Which of 9 crystals that contain nitrogen has a band gap of 1.75 eV, within 0.10 eV? We calculate the band gap for one candidate at a time, with HSE06 in the unnamed code. The atomic positions and cells had been relaxed with r2SCAN before these runs.

We start from the mean atomic mass, which is known for all candidates:

\begin{tabular}{lrr}
\hline
candidate & structure & mean atomic mass (u) \\
\hline
CdCN2 & R-3m & 38.11 \\
LuZrN2 & R-3m & 73.55 \\
TiTa2N3 & Amm2 & 75.30 \\
LaN & wurtzite & 76.46 \\
ZnGa2GeN4 & I-42m & 41.69 \\
Li3N & P6/mmm & 8.71 \\
Li5NCl2 & R-3m & 14.95 \\
Nb2AlN & P6\_3/mmc & 56.70 \\
TaN & wurtzite & 97.48 \\
\hline
\end{tabular}

The mean atomic mass helps us here. In earlier results for crystals that contain nitrogen, crystals with a higher mean atomic mass mostly had a smaller band gap. We begin with CdCN2 and obtain 3.63 eV. This is too high. So we pick a crystal with a higher mean atomic mass: TiTa2N3, with 75.30 u. It gives 0.00 eV. A linear estimate through the two most recent results gives a mean atomic mass of about 57.37 u. Of the candidates still available, Nb2AlN lies nearest at 56.70 u, and its result is 0.00 eV. The result is too low. A crystal with a lower mean atomic mass should help. We choose ZnGa2GeN4, at 41.69 u, and get 2.99 eV. This search finds no crystal. The results so far suggest a mean atomic mass between 41.69 u and 56.70 u. The rule of the search suggests the same. But no candidate left to try lies in that range. Of all results, ZnGa2GeN4 came closest, at 2.99 eV.